### Progress report: strain along [010] under uniaxial stress and the density of ZrSi2N4 (Pm)

For ZrSi2N4 (Pm), I want to know at which strain along [010] under uniaxial stress the density equals 3.941 g/cm³ to within 0.005 g/cm³. I run UPET 0.3.1 with PET-OMat-S at a series of settings to find out. My runs are restricted to -3.6, -2.4, -1.2 and 0 %.

I started at 0 %, which gives 3.908 g/cm³.

The value so far was too low. Since stretching a crystal usually lowers its density, I moved to -1.2 %, on the side this points to, and obtained 3.938 g/cm³.

Since this is within the tolerance, no further runs were needed.